The target is a volume per atom of 12.478 Å³ for Al2CoIr (P4/mmm), with a tolerance of 0.006 Å³. The setting varied is strain along [100] under uniaxial stress, and each point is calculated with PBEsol in the unnamed plane-wave code. No settings other than 0, +0.8, +1.6 and +2.4 % can be run.

At 0 %, the first calculation yields 12.351 Å³.

Because stretching a crystal usually gives it more volume, a value that is too low points to +0.8 % as the next setting. That run gives 12.394 Å³.

A linear estimate from the last two points gives about +2.36 %. The closest setting available, +2.4 %, gives 12.474 Å³.

That matches the target of 12.478 Å³ within the tolerance, and the search stops here.